The surface energy of films with (11-20) faces and the search for a target value

In this section I try to find which of 13 films with (11-20) faces has a surface energy of 0.511 J/m² to within 0.080 J/m², calculating the surface energy of one candidate after another with PET-MAD-S 1.6 in UPET.

The mean nearest-neighbour distance of each candidate is already known from earlier calculations and is listed in the table below.

| candidate | crystal structure | film | mean nearest-neighbour distance (Å) |
|---|---|---|---|
| InGaZnO4(11-20) | R3m | 6.6 Å | 1.9318 |
| NaCu4Sb2(11-20) | R-3m | 10.7 Å | 2.5969 |
| Al2In3P5(11-20) | R3m | 4.1 Å | 2.3916 |
| CaAlSi(11-20) | P-6m2 | 6.3 Å | 2.6804 |
| GaInAsN(11-20) | R3m | 3.6 Å | 2.0858 |
| In3Sb2As(11-20) | P3m1 | 6.8 Å | 2.7254 |
| Pb4SeS3(11-20) | R-3m | 4.2 Å | 2.7216 |
| BeGeAs2(11-20) | R3m | 5.8 Å | 2.2696 |
| CdPbTeS(11-20) | R3m | 4.3 Å | 2.6483 |
| TaNbC2(11-20) | P-6m2 | 5.6 Å | 2.0801 |
| GaAlN2(11-20) | P3m1 | 9.4 Å | 1.8598 |
| SiC2(11-20) | P-3m1 | 4.4 Å | 1.5619 |
| AlInSbAs(11-20) | R3m | 3.9 Å | 2.5093 |

For films with (11-20) faces, earlier results indicate that a larger mean nearest-neighbour distance usually goes together with a lower surface energy. This helped in deciding which candidate to try.

The first calculation was done for TaNbC2(11-20), and the result is 2.634 J/m². Since the result is too high, I chose a crystal with a larger mean nearest-neighbour distance next, namely In3Sb2As(11-20) (2.7254 Å), and it gives 0.503 J/m². As this falls within the allowed deviation from 0.511 J/m², this crystal is the one that was sought, and the search stopped here.